**Tuning the volume per atom of TiO2 (Pbcn) by strain along [010] under uniaxial stress**

The goal is a volume per atom of 10.181 Å³ for TiO2 (Pbcn), within 0.006 Å³. We vary the strain along [010] under uniaxial stress and calculate with r2SCAN in VASP. Calculations are available only at -3, -2, -1 and 0 %.

We start at 0 %. This gives 10.263 Å³. So far the value is too high. The next setting is −2 %, chosen because stretching a crystal usually gives it more volume. It gives 10.182 Å³. This value is close enough to 10.181 Å³. The search is complete after two runs.